The task is to find the strain along [0001] under uniaxial stress at which Li3N (P6/mmm) has a band gap of 1.37 eV, to within 0.01 eV. Each run uses r2SCAN in GPAW 26.7.0. Runs can only be done at -1, -0.5, 0, +0.5 and +1 %. Nothing in between is available.

Starting at 0 %, the calculation returns 1.40 eV. This is too high, and a single run does not show which way to go. A second run at -1 % gives 1.46 eV. Joining the last two results by a straight line gives about +0.50 % for the target. At +0.5 %, the nearest setting, the result is 1.37 eV. That is close enough to the target of 1.37 eV, so the search stops here after three runs.